The goal is a density of states near the Fermi level of 0.65 states/eV per atom, within 0.02 states/eV per atom. There are 12 crystals of space group F-43m that contain tin to choose from, and each is calculated with PBEsol in the unnamed code only when needed.

Known from earlier calculations, the mean nearest-neighbour distance of each candidate is given in the following table.

```
candidate  mean nearest-neighbour distance (Å)
Cu4AuSn                                  2.591
Fe2CoSn                                  2.550
Fe2PtSn                                  2.665
InCu4Sn                                  2.647
ZrNi4Sn                                  2.552
LiZnAuSn                                 2.814
Cu4PdSn                                  2.559
LiAgAuSn                                 2.835
LiScAuSn                                 2.865
Fe2NiSn                                  2.567
LiCdAuSn                                 2.899
Cu4AgSn                                  2.590
```

Earlier results for crystals of space group F-43m that contain tin show that those with a larger mean nearest-neighbour distance mostly have a lower density of states near the Fermi level, and this guides the choice.

First, LiScAuSn is calculated, giving 0.54 states/eV per atom. The result is too low, so the search moves to a smaller mean nearest-neighbour distance. For LiZnAuSn, with 2.814 Å, the value is 0.24 states/eV per atom. Moving to LiZnAuSn took the value away from the target. Since mean nearest-neighbour distance does not tell the whole story, the search continues. Since the result is too low, we pick a crystal with a smaller mean nearest-neighbour distance, namely Cu4AgSn (2.590 Å), and get 0.39 states/eV per atom. Too low. A smaller mean nearest-neighbour distance is needed, so Fe2CoSn (2.550 Å) is next, giving 0.65 states/eV per atom. Since the result lies within the tolerance, the search is over and this crystal is the one sought.